# Target electronic permittivity among crystals that contain oxygen

Which of 12 crystals that contain oxygen has an electronic permittivity of 4.2, within 0.1? Candidates were calculated one at a time with r2SCAN in the unnamed plane-wave code. The table below lists the band gap of each candidate, taken from earlier calculations.

| candidate | structure | band gap (eV) |
|---|---|---|
| YTa3O9 | Pnma | 3.3 |
| CaTi2PbO6 | P4mm | 2.4 |
| MgTiO3 | cubic perovskite | 2.5 |
| Li2CO3 | C2/m | 5.3 |
| Ca2MgO3 | P-3m1 | 4.6 |
| CaO | rock salt | 4.2 |
| K2TaNbO6 | Fm-3m | 2.2 |
| BaSr5O6 | P-62m | 3.3 |
| Na2SeO4 | Fddd | 4.4 |
| ThTi2O6 | C2/m | 3.4 |
| KSrCO3F | P-6m2 | 4.7 |
| In2SiGeO7 | Cm | 3.2 |

The candidates were ordered using earlier results for crystals that contain oxygen: in those, a larger band gap mostly meant a lower electronic permittivity. The search began with MgTiO3, which gave 5.6. This was too high, so a crystal with a larger band gap came next: CaO, whose band gap was 4.2 eV. It gave 3.5. Drawing a straight line through the last two results gave a band gap of about 3.6 eV. ThTi2O6, at 3.4 eV, was closest among those left and gave 5.1. The search ended without a match. From the results so far and the rule that guided the search, the wanted crystal was expected to have a band gap between 3.4 eV and 4.2 eV, but none of the untried candidates fell in that range. The closest result was that of CaO, at 3.5.